## Matching a wanted linear thermal expansion coefficient at 300 K within crystals of space group Cm that contain selenium

Target: linear thermal expansion coefficient at 300 K of 20.3 ×10⁻⁶/K ± 0.7 ×10⁻⁶/K among 10 crystals of space group Cm that contain selenium. Candidates are calculated one by one with PET-OMAD-S in UPET 0.3.1. From earlier calculations, the formation energy of each candidate is known:

```
candidate    formation energy (eV/atom)
Mg4TeSe3                          −1.11
Mg2TeSe                           −1.01
Cd4Te3Se                          −0.41
Cd4Se3S                           −0.58
MgZn3Se4                          −0.80
Mg4Te3Se                          −0.91
Cd2SeS                            −0.59
Tl2Bi2Te3Se                       −0.31
Cd2TeSe                           −0.46
Tl2Bi2TeSe3                       −0.38
```

For crystals of space group Cm that contain selenium, earlier results link formation energy and linear thermal expansion coefficient at 300 K: where the formation energy is higher, the linear thermal expansion coefficient at 300 K is mostly larger as well. This sets the order of the search. Starting with Mg4TeSe3: 3.1 ×10⁻⁶/K. Too low. Cd2TeSe, whose formation energy is −0.46 eV/atom, is higher in formation energy and gives 4.2 ×10⁻⁶/K. The result is too low. Moving to a higher formation energy, Tl2Bi2Te3Se at −0.31 eV/atom gives 20.7 ×10⁻⁶/K. This crystal matches the target within the tolerance, which ends the search after three runs.